For Ge (diamond), which thickness of a hydrogen-capped film with (111) faces gives a band gap of 0.560 eV, within 0.020 eV? Each run is a PBE calculation in the unnamed plane-wave code. Only the following settings are available: 6.7, 10, 13.3 and 16.6 Å.

The search begins at 13.3 Å, with a result of 0.244 eV. A second run is needed to find the direction, since the value is too low. At 10 Å it gives 0.333 eV. The step was in the right direction. It was too small. At 6.7 Å the value is 0.564 eV. That meets the tolerance, and the search stops after three runs.